Among 12 crystals of space group R3, the search looks for a Debye temperature of 333 K, within 20 K. Each candidate is calculated in turn with PET-OMat-S+D3(BJ) in UPET 0.3.1.

The table lists the volume per atom of every candidate, taken from earlier calculations.

```json
[
  {"candidate": "Ge3Sn3N8", "volume per atom (Å³)": 13.2},
  {"candidate": "AlGa7As6P2", "volume per atom (Å³)": 20.3},
  {"candidate": "AlGa4InSb6", "volume per atom (Å³)": 29.9},
  {"candidate": "Hf3Si3N8", "volume per atom (Å³)": 11.6},
  {"candidate": "Li2ZrSO6", "volume per atom (Å³)": 9.2},
  {"candidate": "Sc2AlN3", "volume per atom (Å³)": 12.3},
  {"candidate": "Sr2CaGa3Si3H3", "volume per atom (Å³)": 17.6},
  {"candidate": "AlGa2InS6", "volume per atom (Å³)": 18.8},
  {"candidate": "Sr2CaGa3Sn3H3", "volume per atom (Å³)": 20.8},
  {"candidate": "Li2ZrSeO6", "volume per atom (Å³)": 10.0},
  {"candidate": "In8As7P", "volume per atom (Å³)": 25.5},
  {"candidate": "Li2TaSbO6", "volume per atom (Å³)": 10.5}
]
```

The choice is guided by earlier results for crystals of space group R3: where the volume per atom is larger, the Debye temperature is mostly lower.

First: Li2TaSbO6, with a Debye temperature of 613 K.

Too high, so next is Sr2CaGa3Sn3H3, with its larger volume per atom (20.8 Å³). It comes out at 294 K.

On a straight line through the last two points, the target lies near a volume per atom of 19.5 Å³. AlGa2InS6 (18.8 Å³) is nearest and yields 335 K.

With this result the search is complete: this crystal meets 333 K.